## Finding a target band gap among crystals that contain gallium

This search goes through 12 crystals that contain gallium to find a band gap of 1.901 eV, within 0.100 eV. We calculate the band gap with WC in Quantum ESPRESSO 7.5 for one crystal at a time. A relaxation with PBE precedes these calculations and supplies the structures. The table below lists the mean atomic mass of each candidate, which is already known:

| candidate | structure | mean atomic mass (u) |
|---|---|---|
| Al2GaInO6 | Cm | 33.5 |
| GaN | WC type | 41.9 |
| CaAl2Ga2O7 | P-1 | 28.8 |
| ScGa2InO6 | Cm | 39.5 |
| GaN | zinc blende | 41.9 |
| Ga3AlN4 | Pm-3m | 36.5 |
| GaIn3P4 | P-43m | 67.3 |
| AlGa2N3 | P-3m1 | 34.7 |
| Zn3Ga2Pt3 | Pmm2 | 115.1 |
| LuScAlGaO6 | Cm | 41.3 |
| Sc2AlGaN4 | Cm | 30.3 |
| GaIn3As4 | P-43m | 89.2 |

Earlier results for crystals that contain gallium guide the search. In these crystals, the band gap is mostly smaller when the mean atomic mass is higher. We begin with GaIn3P4 and obtain 0.471 eV. This is too low, so the next candidate has a lower mean atomic mass: AlGa2N3, with 34.7 u. It gives 1.300 eV. Since the value is too low, we choose CaAl2Ga2O7, with a lower mean atomic mass of 28.8 u. The calculation gives 3.106 eV. The last two points, on a straight line, place the target near a mean atomic mass of 32.7 u. We choose Al2GaInO6, whose mean atomic mass of 33.5 u comes closest, and obtain 2.423 eV. The results collected so far and the rule behind the search point to a mean atomic mass between 33.5 u and 34.7 u. The untried candidates do not reach into this window, so the search closes without a find. Of the crystals computed, Al2GaInO6 comes closest, with 2.423 eV.